This entry records a search for the share of C replaced by Si at which CN (Pnnm) has a lattice parameter c of 2.883 Å, to within 0.030 Å. All runs use HSE06 in VASP. It should be recorded that runs were possible at 0, 25, 50, 75 and 100 % and at no other settings.

A first calculation was made at 75 %. It gave 2.765 Å. The value falls short of the target, and one run alone does not indicate the direction. A second run at 100 % gave 2.880 Å. This result falls within the accepted tolerance around the target of 2.883 Å. No further setting was tested.